## Tuning the lattice parameter b of Zr3HfO8 (C2/m) by changing the pressure

The task was to find the pressure that brought the lattice parameter b of Zr3HfO8 (C2/m) to 3.557 Å, within 0.003 Å. Each run was an r2SCAN calculation done in VASP 6.6.1. We could only run calculations at 0, 4, 8 and 16 GPa, so we limited the search to these settings.

As a starting point we chose 0 GPa. The result was 3.590 Å. We were too high at this stage. Since pressure usually shortens the lattice parameters, we moved to 4 GPa, on the side that should correct this. That run gave 3.572 Å. Using a linear estimate from the last two runs, we expected the target at about 7.3 GPa. The run at 8 GPa, the nearest available setting, gave 3.556 Å. The value lay within the tolerance, and the search was complete after three runs.